Search over biaxial strain in the (0001) plane for a target density of Li8HfO6 (R-3)

The aim is a density of 4.08 g/cm³ for Li8HfO6 (R-3), within 0.01 g/cm³, and the biaxial strain in the (0001) plane needed for it is determined by calculation (PBEsol, Quantum ESPRESSO 7.5). The choice of setting is confined to -0.8, 0, +0.8 and +1.6 %, as runs cannot be performed anywhere else.

A first run was made at +0.8 %, giving 4.13 g/cm³. The result so far is too high. Given that stretching a crystal usually lowers its density, the appropriate next setting is +1.6 %, and the value obtained with it is 4.08 g/cm³. The result lies within the tolerance of the target, and no further runs are made. In total, two runs were required.